Biaxial strain in the (001) plane as a handle on the density of Hg5Te3Se2 (R3m)

The goal is to find the biaxial strain in the (001) plane at which the density for Hg5Te3Se2 (R3m) comes to 7.705 g/cm³, within 0.020 g/cm³. I ran r2SCAN calculations in the unnamed code at several settings. The calculations can only be done at 0, +1, +2 and +3 %. Any answer has to come from that set.

At +3 %, the first calculation comes out at 7.486 g/cm³.

The value so far is too low. Since stretching a crystal usually lowers its density, the next setting to try is +2 %, which gave 7.564 g/cm³.

The linear estimate from the last two runs is about +0.2 %. I used the nearest available setting, 0 %, and got 7.744 g/cm³.

The results at 0 % and +2 % bracket the target. Running at +1 %, between the two, gives 7.652 g/cm³.

So the search ends without a match. The results for 0 % and +1 % bracket 7.705 g/cm³, but both are outside the tolerance. The nearest is 0 % at 7.744 g/cm³, and a linear interpolation suggests the target would be reached at about +0.4 %.